### Setting the density of GaIn3O6 (R3): a search over strain along [0001] under uniaxial stress

At which strain along [0001] under uniaxial stress does the density of GaIn3O6 (R3) reach 6.87 g/cm³, within 0.01 g/cm³? This is answered with PBE calculations in VASP. Runs are available only at -2.4, -1.2, 0, +1.2 and +2.4 %.

Starting at +1.2 %, the calculation gives 6.78 g/cm³. Current result: too low. Because stretching a crystal usually lowers its density, the search moves to −1.2 %. Result: 6.87 g/cm³. The target was 6.87 g/cm³. This result is within tolerance, and the search stops here.